### MgAlInO4 (R3m): adjusting the share of In replaced by Sc to reach a set mean nearest-neighbour distance

For MgAlInO4 (R3m), we look for the share of In replaced by Sc at which the mean nearest-neighbour distance comes to 1.9259 Å, allowing a deviation of 0.0006 Å. Each run uses r2SCAN in VASP 6.6.1. Calculations are available only at the following settings: 0, 33.3, 66.7 and 100 %.

We begin at 0 % and obtain 1.9385 Å. Here the first result is too high, and it came from an extreme setting. That leaves settings on one side only. Taking 66.7 % next, we obtain 1.9300 Å. The linear estimate from the last two runs is about 99 %. Taking the nearest setting, 100 %, we find 1.9262 Å. Since this result is within the tolerance of the target, no further run is needed.